We want the biaxial strain in the (0001) plane at which Al2GaInO6 (R3) has an in-plane stress of 3.276 GPa, with a tolerance of 0.700 GPa. Each run is a PET-OMat-S calculation in UPET. The available settings are -1.6, -0.8, +0.8 and +1.6 %. Values between them cannot be run.

Run 1 is at −1.6 % and gives −7.361 GPa. The next run uses +0.8 % and gives 3.460 GPa. This choice follows from two facts: the value so far is too low, and more stretching needs more tensile stress. This result is within the tolerance, and the search ends after two runs.